The thickness of a film with (11-20) faces at which Mg3HgTe3S (P3m1) has a minimum direct gap of 2.8 eV (tolerance 0.1 eV) is determined from a series of PW91 calculations with SIESTA. Structures: relaxed with PBEsol prior to the calculations reported here. Calculations are available only at 4.5, 6.7, 8.9 and 11.1 Å.

At 11.1 Å, the calculation yields 1.8 eV. The value from the first run, taken at the outermost setting, was too low. This left one side of the range open, and 8.9 Å was tried next, with the result 2.0 eV. The last step went in the right direction but not far enough. The next run, at 6.7 Å, gives 2.2 eV. Right direction, insufficient step. Continuing to 4.5 Å gives 2.8 eV. This meets the target within the tolerance. No further runs were made.